Finding the pressure at which PbTe (rock salt) reaches a target band gap

The question is at which pressure the band gap of PbTe (rock salt) reaches 1.427 eV, within 0.008 eV. We answer it with GLLB-SC calculations in GPAW. The crystal structures were relaxed beforehand with r2SCAN, a different method from the one used here. The available runs are at 0, 0.5, 1 and 2 GPa only.

We start at 0 GPa and get 1.513 eV.

The first run used an end of the available range and gave a value above the target. Only settings on one side remain, so 1 GPa is run next. It gives 1.429 eV.

This is close enough to 1.427 eV, within the tolerance. The search ends after two runs.